Searching among crystals of four elements for a chosen effective hole mass

We want a crystal with an effective hole mass of 0.810 mₑ, to within 0.080 mₑ, from a list of 15 crystals of four elements. The calculations, with r2SCAN in the unnamed plane-wave code, go one candidate at a time. The starting point is the band gap of each candidate, which earlier calculations have already supplied:

```
candidate            band gap (eV)
LaYV2O8 (I-4)                 3.23
La3Si2N3O4 (I-4m2)            1.44
Zn2GaCuS4 (I-42m)             1.75
La2LuAl3O9 (P-3m1)            3.87
ScGa2InO6 (P-3m1)             2.82
Mg2Cd3Sn3O8 (C2)              1.06
Zn4Te2SeS (P3m1)              0.96
Y2ScGaN4 (R3m)                0.96
Ga2InAsP2 (Cc)                1.34
Cs3Rb2Ca2As3 (Imm2)           0.64
YAl2GaN4 (Pm)                 2.58
KLuMgH6 (P3m1)                1.87
YV2AlO8 (I-4)                 2.44
ZnBe3SeS3 (R3m)               2.02
AlGa3Sb3P (Pmm2)              0.44
```

Earlier results for crystals of four elements show that those with a larger band gap mostly have a larger effective hole mass as well. This trend guides the choice among the candidates.

1. We start with AlGa3Sb3P. Its effective hole mass is 0.116 mₑ.
2. The result is below the target. Turning to a crystal with a larger band gap, we pick La3Si2N3O4 (1.44 eV) and get 1.061 mₑ.
3. A linear estimate from the two latest results suggests a band gap of roughly 1.17 eV. Among those not yet tried, Mg2Cd3Sn3O8 is nearest, with 1.06 eV. Its result is 0.937 mₑ.
4. Joining the last two results with a straight line points to a band gap near 0.67 eV. The closest remaining candidate is Cs3Rb2Ca2As3, at 0.64 eV, which yields 0.829 mₑ.

This is close enough to the target of 0.810 mₑ, so this crystal is the one the search was looking for, found after four runs.